# Screening crystals of space group C2/c that contain oxygen by minimum direct gap

The question is which of 12 crystals of space group C2/c that contain oxygen has a minimum direct gap of 8.4 eV, within 0.2 eV. The minimum direct gap is calculated with GLLB-SC in GPAW, one candidate at a time. Structure relaxation was done earlier, with PBEsol.

The candidates and their known mean atomic masses are as follows.

```
candidate	mean atomic mass (u)
YNbO4	41.0
Si2SnO6	30.1
KNaTiO3	26.3
LiTaGeO5	42.6
InCuW2O8	56.2
AsO2	35.6
Al2O3	20.4
BiO2	80.3
Ga2O3	37.5
In2O3	55.5
TaAlO4	45.3
BiSbO4	65.8
```

Among crystals of space group C2/c that contain oxygen, a higher mean atomic mass has mostly gone with a smaller minimum direct gap in earlier results. That guided the choice here.

The search begins with In2O3, whose minimum direct gap is 3.2 eV. That is too low, so the next candidate has a lower mean atomic mass: Al2O3, at 20.4 u. It gives 8.4 eV. This is the crystal I was looking for, so the search ends here.